Searching among crystals of space group Pnma for a given Debye temperature

The search concerns 9 crystals of space group Pnma, and the goal is a Debye temperature of 613 K, within 9 K. With r2SCAN in VASP 6.6.1, the candidates are calculated one at a time. The following table gives the mean atomic mass, known already, for all candidates.

```json
[
  {"candidate": "ZrNiSi", "mean atomic mass (u)": 59},
  {"candidate": "MgH2", "mean atomic mass (u)": 9},
  {"candidate": "MoP", "mean atomic mass (u)": 63},
  {"candidate": "HfRuSi", "mean atomic mass (u)": 103},
  {"candidate": "SrH2", "mean atomic mass (u)": 30},
  {"candidate": "ZrPdSi", "mean atomic mass (u)": 75},
  {"candidate": "ZrPtSi", "mean atomic mass (u)": 105},
  {"candidate": "CaF2", "mean atomic mass (u)": 26},
  {"candidate": "TaPtSi", "mean atomic mass (u)": 135}
]
```

For crystals of space group Pnma, earlier results link a higher mean atomic mass to a lower Debye temperature in most cases. The choice of the next candidate follows this rule.

We begin with SrH2, which gives 379 K. With the last value too low, MgH2 is taken next, as its mean atomic mass (9 u) is lower. The calculation yields 659 K. Drawing a straight line through the last two points, one expects the target at a mean atomic mass of roughly 12 u. The nearest remaining crystal is CaF2, with 26 u, which yields 465 K. In this case the search yields no crystal that meets the requirement. According to the calculations and the rule that directed the choice of candidates, the mean atomic mass sought lies between 9 u and 26 u. None of the untried crystals has a value there. The closest of the results, 659 K, was obtained for MgH2 in the course of three runs.